Problem: at which biaxial strain in the (110) plane does the maximum atomic spin moment of MnAlCo2 (Heusler) reach 2.580 μB, within 0.004 μB? We answer this with PBEsol calculations in Quantum ESPRESSO. Calculations are available only at the following settings: -1.6, -0.8, 0, +0.8 and +1.6 %.

At 0 %, the first result is 2.549 μB. So far the value is below the target. A second point at -1.6 % gives 2.500 μB. Next, a straight line through the two latest points suggests about +1.01 %. The nearest available choice, +0.8 %, yields 2.565 μB. Drawing a straight line through the last two points gives an estimate of about +1.35 %. We run the nearest setting, +1.6 %, and get 2.581 μB. That value lies close enough to the target of 2.580 μB, and the search stops after four runs.